The question was which of 10 crystals that contain lead has a minimum direct gap of 1.638 eV, within 0.050 eV. The minimum direct gap was calculated with PBEsol in FLEUR MaX-R8.1, for one candidate at a time. The crystal structures had been relaxed with r2SCAN before these calculations were made. Known values of the mean atomic mass for all candidates are listed below.

```
candidate,structure,mean atomic mass (u)
SrZr2PbO6,P4/mmm,57.33
SrPt2PbO6,P-6m2,78.10
ZrPbN2,R-3m,81.61
TlPbI3,cubic perovskite,158.46
SnPbSeS,Amm2,109.24
Ba2PbO4,Pbam,77.98
ZrTiPb2O6,Fm-3m,64.95
ScNbPb2O6,P4/mmm,64.83
Ba2HfPbO6,P4/mmm,75.63
HfPbO3,cubic perovskite,86.74
```

The candidates were chosen with the help of earlier results for crystals that contain lead, in which a higher mean atomic mass mostly goes together with a smaller minimum direct gap.

The first calculation was done for TlPbI3 and gave a minimum direct gap of 1.263 eV. Too low a result was obtained, and the next candidate, SnPbSeS, was picked for its lower mean atomic mass of 109.24 u. Its result is 0.719 eV. Against the rule of thumb, SnPbSeS took the result further from the target. Evidently the mean atomic mass is not the only thing that matters, and the search went on. To bring the result up, Ba2HfPbO6 was taken next, as its mean atomic mass of 75.63 u is lower. It gave 1.607 eV. The target of 1.638 eV is met within the tolerance, so this crystal is the one that was sought.